This section describes a search among 16 crystals that contain antimony for a band gap of 1.359 eV (tolerance 0.100 eV). Candidates were calculated sequentially with mBJ in VASP 6.6.1. The atomic positions and cell parameters used were those obtained from a previous PBE relaxation. The following table gives the known mean atomic mass for every candidate.

| candidate | structure | mean atomic mass (u) |
|---|---|---|
| Li16Sb2N8O | R-3 | 17.9 |
| GaAlSb2 | P3m1 | 85.1 |
| B4SbAs2P | P-42m | 43.2 |
| ScSbO4 | Cmmm | 38.5 |
| GeSb2Se4 | I-4m2 | 90.3 |
| AlGa2InSb4 | Cm | 96.0 |
| AlIn3Sb2P2 | Cm | 84.6 |
| GaAlSb2 | P-4m2 | 85.1 |
| PbSbPO6 | P312 | 50.7 |
| InSbTe3 | Cc | 123.9 |
| Sb2AsPO10 | C2 | 36.4 |
| Al2Ga3Sb2As3 | I-4m2 | 73.1 |
| AgSbO3 | R-3 | 55.5 |
| Ga4SbAsP2 | Cm | 67.2 |
| B3Sb2As | P3m1 | 58.5 |
| Al2Ga3Sb2As3 | Imm2 | 73.1 |

Among crystals that contain antimony, a higher mean atomic mass has in earlier results mostly gone with a smaller band gap. The selection of candidates was guided accordingly. The first candidate is GeSb2Se4, for which the band gap comes out at 0.000 eV. Since the result is too low, a candidate with a lower mean atomic mass was selected, namely B3Sb2As (58.5 u), which gives 1.042 eV. A linear estimate from the two most recent results places the target near a mean atomic mass of 48.8 u. The nearest remaining candidate is PbSbPO6, with 50.7 u, which yields 3.753 eV. The last two results, connected by a straight line, point to a mean atomic mass of around 57.6 u. Of those remaining, AgSbO3 lies nearest at 55.5 u and yields 1.355 eV. This is the crystal sought, identified after four runs.